Search over pressure for a target volume per atom in InCu2Au (F-43m)

This section describes a search for the pressure that brings the volume per atom of InCu2Au (F-43m) to 15.6 Å³, within a tolerance of 0.1 Å³. All runs used SevenNet-l3i5 in SevenNet 0.13.0. Only the settings 0, 4, 8, 12 and 16 GPa are accessible in these calculations.

At 0 GPa, the first calculation yields 16.1 Å³.

Our value is too high. We know that pressure lowers the volume per atom, so the next setting to try is 4 GPa, and it yields 15.6 Å³.

This meets the target of 15.6 Å³: the run at 4 GPa gives 15.6 Å³. The search needed two runs.